At which strain along [010] under uniaxial stress does the uniaxial stress of Si5Ge3 (Cmm2) come to 1.209 GPa, within a tolerance of 0.200 GPa? To answer this, a series of PBEsol calculations was run in GPAW. Calculations are available only at -1.6, -0.8, +0.8 and +1.6 %, so the answer can be given only in terms of these settings.

The first setting tried is −0.8 %, which gives −1.182 GPa. The present value is too low. Given that more stretching needs more tensile stress, the appropriate step is towards +0.8 %, and the run at that setting returned 1.142 GPa. The search concludes at +0.8 % with a value of 1.142 GPa, meeting the target of 1.209 GPa after two runs.